The question is which biaxial strain in the (001) plane gives Zn2TeS (P-4m2) a volume per atom of 22.630 Å³, allowing 0.040 Å³. It is settled by PBEsol+D3(BJ)+U calculations in VASP. Of all possible settings, only -1.5, 0, +1.5 and +3 % are covered by calculations.

At 0 %, the starting point, the result is 22.195 Å³. Given that stretching a crystal usually gives it more volume, and that the present result is too low, the search continues with +1.5 %. The value there is 22.438 Å³.

Drawing a straight line through the two latest results puts the target near +2.7 %. At +3 %, the nearest setting, the result is 22.642 Å³. That result meets the target of 22.630 Å³ within the tolerance, so no further runs are needed.

The runs described above are listed below in the order in which they were made.

```
strain (%)  volume per atom (Å³)
0                         22.195
1.5                       22.438
3                         22.642
```